To find the thickness of a film with (001) faces that gives YN (rock salt) a minimum direct gap of 1.35 eV within 0.01 eV, I ran a series of HSE06@PBE calculations with GPAW 26.7.0. The geometry of each crystal comes from a prior relaxation with PBE. Only a fixed set of settings could be run, namely 7.4, 9.8, 12.3 and 14.7 Å.

A first run at 7.4 Å resulted in 1.48 eV.

Since the first result, taken at the outermost setting, was too high, only one direction was left to explore. The next run used 9.8 Å and returned 1.40 eV.

The last step went the right way but not far enough, so I continued to 12.3 Å, which gave 1.35 eV.

The result meets the target of 1.35 eV within the tolerance, which ended the search after three runs.

The runs described above are listed below in the order in which I carried them out.

```
thickness (Å),minimum direct gap (eV)
7.4,1.48
9.8,1.40
12.3,1.35
```